The task: find the number of layers at which SnSeS (P3m1) has a band gap of 0.38 eV, give or take 0.03 eV. Calculations with PBE+D3, run in VASP 6.6.1, will answer it. Before you choose, check which settings are available. The calculations exist only for 1, 2, 3 and 4 layers.

The first calculation, at 1 layer, gives 0.94 eV.
At this point the search has one direction open: the first run used an end setting and its value was too high. So 3 layers is next, and it gives 0.58 eV.
Right direction, not far enough. So the next setting is 4 layers, and the result is 0.37 eV.
Here the result matches the target of 0.38 eV within the tolerance, and the search ends.